To determine the pressure at which TiAlBi2O6 (P4/mmm) attains a volume per atom of 11.34 Å³, within 0.02 Å³, a series of r2SCAN calculations was carried out in VASP 6.6.1. Only the settings 0, 1.5, 3 and 6 GPa can be examined, as the runs are restricted to these values.

The value obtained at 0 GPa, the starting point, is 11.51 Å³.

It is known that pressure lowers the volume per atom. As the result so far was too high, the search continued with 1.5 GPa, yielding 11.42 Å³.

A straight line through the last two results reaches the target at about 2.8 GPa. The nearest available setting is 3 GPa, which gives 11.34 Å³.

That result falls within the tolerance, which brought the search to an end.